Search among crystals that contain rhenium for a specified mean nearest-neighbour distance

Among 10 crystals that contain rhenium, a crystal with a mean nearest-neighbour distance of 2.474 Å ± 0.030 Å is sought. Candidates are calculated one after another using VASP at the PBEsol level. The candidates and their previously known mean atomic masses are as follows.

| candidate | mean atomic mass (u) |
|---|---|
| ReO2 (rutile) | 72.74 |
| Sr2ReWO6 (Fm-3m) | 64.13 |
| ReB3 (R-3m) | 54.66 |
| Re3Sb2S3 (P-62m) | 112.29 |
| Mn3In2Re3C2 (P-4m2) | 97.71 |
| MnReSb8 (P1) | 121.52 |
| Co5Re3 (Pmm2) | 106.66 |
| Y2AlRe2Sb (Amm2) | 116.50 |
| Ta2Re3 (R-3m) | 184.11 |
| Mn3Pt2Re3 (P-6m2) | 139.20 |

In earlier results for crystals that contain rhenium, the mean atomic mass and the mean nearest-neighbour distance mostly rise together: a higher mean atomic mass goes with a larger mean nearest-neighbour distance. This trend is used in selecting the next candidate.

1. A first calculation for Mn3Pt2Re3 gave a mean nearest-neighbour distance of 2.547 Å.
2. To bring the value down, the search moved to a lower mean atomic mass: MnReSb8, with 121.52 u, gave 2.600 Å.
3. Contrary to expectation, MnReSb8 gave a result further from the target, so the mean atomic mass cannot serve as the sole guide. Further candidates are considered. As the last result is too high, Co5Re3, with a lower mean atomic mass (106.66 u), was calculated next and gave 2.490 Å.

With this result inside the tolerance, the search among the crystals was concluded after three runs.